A surface energy of 1.769 J/m² is wanted, within 0.020 J/m². The candidates are 13 films that contain iron. Each is calculated in turn, with MEAM in LAMMPS.

The mean nearest-neighbour distance of each candidate is known from earlier calculations. The values are listed below.

```
candidate,crystal structure,film,mean nearest-neighbour distance (Å)
Fe2CoNi(100),I4/mmm,5.5 Å,2.450
AlFe3(110),Fm-3m,4.0 Å,2.495
MnFe3(010),Cmmm,4.0 Å,2.440
FeCo(010),P2_1/m,7.9 Å,2.369
MnFeNi2(110),P4mm,5.2 Å,2.476
FePd3(111),Cu3Au type,6.6 Å,2.698
MnFe6(100),C2/m,13.3 Å,2.466
Fe4Co(100),C2/m,5.7 Å,2.408
Fe3Co(010),Cmmm,5.9 Å,2.431
MnFe2Co2(001),C2/m,13.3 Å,2.408
Fe3Co2Ni(11-20),P-3m1,6.0 Å,2.425
FeNi3(111),Cu3Au type,4.0 Å,2.452
FeNi2(001),I4/mmm,15.9 Å,2.474
```

Among films that contain iron, a larger mean nearest-neighbour distance has mostly been found together with a lower surface energy. The choice of candidates is guided by this.

The first candidate is Fe2CoNi(100). Its surface energy comes out as 2.175 J/m². Too high a value is found. Next comes FePd3(111), whose mean nearest-neighbour distance is larger, at 2.698 Å. The result is 1.778 J/m². The target of 1.769 J/m² is met by this crystal. The search stops here.